Finding the pressure at which Na2S (antifluorite) reaches a target minimum direct gap

Which pressure gives Na2S (antifluorite) a minimum direct gap of 2.81 eV, allowing 0.03 eV? The answer comes from calculations with LDA, run in Elk 10.4.9. The geometries are those obtained by relaxing each crystal with PBEsol. Runs can only be done at 0, 1.5, 3 and 6 GPa. Nothing in between is available.

We start at 0 GPa and obtain 2.29 eV. Run 1 was at an end of the available range. The value was too low. The search continues on the one remaining side. Setting 3 GPa gives 2.58 eV.

Joining the last two results by a straight line gives about 5.4 GPa for the target. At 6 GPa, the nearest setting, the result is 2.81 eV. This meets the tolerance, which ends the search after three runs.